The density of LaNbPb2O6 (C2/m) as a function of biaxial strain in the (010) plane

At which biaxial strain in the (010) plane does the density of LaNbPb2O6 (C2/m) come to 7.815 g/cm³, within 0.007 g/cm³? We answer this with calculations using PBE in VASP 6.6.1. The settings available for the runs were -0.5, 0, +0.5 and +1 %, and no others.

At +1 %, the first calculation gives 7.674 g/cm³. The value so far is too low. Since stretching a crystal usually lowers its density, the next setting should lie on the side that corrects this, so we try +0.5 %, which gives 7.722 g/cm³. The straight line through the last two points meets the target at roughly −0.47 %. At −0.5 %, the closest available setting, the result is 7.816 g/cm³. Since the result now agrees with the target within the tolerance, no further runs are needed.